The task is to find the strain along [0001] under uniaxial stress giving Al3AsPN (P3m1) a uniaxial stress of −3.184 GPa, to within 0.400 GPa. Runs are done with PET-OMat-S+D3(BJ) in UPET 0.3.1. Calculations can be run at -2.4, -1.2, +1.2 and +2.4 % and at no other settings.

The first result, at −2.4 %, is −3.898 GPa. So far the result is too low, and more stretching needs more tensile stress. The search therefore moves to −1.2 %, giving −1.978 GPa. Outcome: no suitable setting. The results for the neighbours −2.4 % and −1.2 % enclose −3.184 GPa, both outside the tolerance. −2.4 % is closest, giving −3.898 GPa. The line through both results meets the target at roughly −2.0 %.